The question is which share of O replaced by N brings the lattice parameter a of CuO (zinc blende) to 4.513 Å within 0.002 Å. I calculate this with PET-OMat-S in UPET 0.3.1. My calculations cover 0, 6.25, 12.5 and 25 % and nothing else.

My first run is at 12.5 % and yields 4.502 Å. This is below the target, and one run does not show which way to move. A second run at 25 % gives 4.486 Å.

Drawing a straight line through the last two results, I expect the target at about 3.9 %. At 6.25 %, the nearest setting, I get 4.510 Å. I move further in the same direction to 0 %, since the last step was not enough. This gives 4.518 Å. Between 0 % and 6.25 % there is no further setting to try, and the target of 4.513 Å lies between their results. Neither result is within the tolerance, so I report the closer one, 6.25 %, with 4.510 Å. Linear interpolation suggests the target would be reached at about 3.9 %.